This section shows how the pressure needed for a lattice parameter a of 6.7564 Å in CuSn3 (C2/m) can be found by calculation. We accept a deviation of 0.0060 Å and use PBEsol in GPAW. In the present case, a calculation can be run at 0, 2, 4 and 6 GPa only.

At 0 GPa, the calculated value is 6.8078 Å. Our result is too high, and we use what is known to decide the next step. As pressure usually shortens the lattice parameters, the appropriate setting is 2 GPa. With it we obtain 6.7590 Å. This is within the tolerance of the target, so the search ends here after two runs.